Among 10 crystals that contain carbon, we look for one with a mean nearest-neighbour distance of 1.72 Å within 0.02 Å. PBEsol calculations in VASP handle one candidate after the other. The following table gives the known mean atomic mass for all candidates.

```json
[
  {"candidate": "Hf2TaNb2CN4", "structure": "Cm", "mean atomic mass (u)": 79.18},
  {"candidate": "Sn3C", "structure": "Pmn2_1", "mean atomic mass (u)": 92.04},
  {"candidate": "ZrNbCN", "structure": "P4/nmm", "mean atomic mass (u)": 52.54},
  {"candidate": "GeB12C2", "structure": "Cm", "mean atomic mass (u)": 15.09},
  {"candidate": "NiP4C3", "structure": "I-42m", "mean atomic mass (u)": 27.33},
  {"candidate": "HfTiBC", "structure": "Pc", "mean atomic mass (u)": 62.29},
  {"candidate": "Nb3V2CN4", "structure": "Amm2", "mean atomic mass (u)": 44.86},
  {"candidate": "CrMo2CN2", "structure": "Imm2", "mean atomic mass (u)": 47.32},
  {"candidate": "SnH5CBr3N2", "structure": "Amm2", "mean atomic mass (u)": 33.62},
  {"candidate": "TiTaCN", "structure": "P3m1", "mean atomic mass (u)": 63.71}
]
```

Earlier results for crystals that contain carbon show that those with a higher mean atomic mass mostly have a larger mean nearest-neighbour distance. This guides the choice among the candidates. ZrNbCN comes first and gives a mean nearest-neighbour distance of 2.21 Å. To bring the value down, the next candidate is GeB12C2, with a lower mean atomic mass of 15.09 u. It gives 1.65 Å. A linear estimate from the last two results places the target near a mean atomic mass of 19.77 u. The closest remaining candidate is NiP4C3, at 27.33 u, which yields 1.91 Å. After three runs, the search stops with no crystal found. The results and the search rule place the mean atomic mass of the wanted crystal between 15.09 u and 27.33 u. No untried candidate lies in this interval. The nearest value comes from GeB12C2, with 1.65 Å.